Target density: candidates from crystals of four elements

Which of these 8 crystals of four elements comes to a density of 9.692 g/cm³ within 0.100 g/cm³? Candidates are taken one at a time, with MACE-MPA-0 calculations in MACE 0.3.16. Below, for each candidate, is its mean atomic mass, which is known beforehand.

```
candidate            mean atomic mass (u)
Ti2NiWSi4 (Pm)                         56
Sc2HfGeO7 (Cm)                         41
Ga5BP3N3 (Cm)                          41
NiRuSiGe (Pmn2_1)                      65
NdAuIrSi3 (P-6m2)                     103
Ba2CaTi3O9 (P4/mmm)                    40
MgZnCd2O4 (Cmc2_1)                     47
Ga2InSbN2 (Imm2)                       67
```

For crystals of four elements, earlier data show a higher density mostly accompanying a higher mean atomic mass. That trend informs which candidate comes next.

The first candidate is Ga5BP3N3, and its density comes out as 4.720 g/cm³. As the result is below the target, the next candidate should have a higher mean atomic mass. NdAuIrSi3, at 103 u, comes out at 9.676 g/cm³. This crystal meets the target of 9.692 g/cm³, so no further candidates need checking.